I want to find the strain along [0001] under uniaxial stress at which W2Mo2Te5Se3 (P3m1) has a density of 8.389 g/cm³, within 0.010 g/cm³. For this, I run rev-vdW-DF2 calculations in VASP. I can run the calculations only at the following settings: -2, -1, 0, +1 and +2 %.

I begin with a run at +2 % and obtain 8.310 g/cm³. The last run left the value too low. Given that stretching a crystal usually lowers its density, the next setting should be 0 %. With it I get 8.455 g/cm³. From a straight line through the last two results, I expect the target near +0.9 %. At +1 %, the nearest setting I can use, the result is 8.383 g/cm³. That meets the target of 8.389 g/cm³ within the tolerance, and the search ends after three runs.

The table below lists all runs described above, in the order in which I made them.

```
strain (%)  density (g/cm³)
2                     8.310
0                     8.455
1                     8.383
```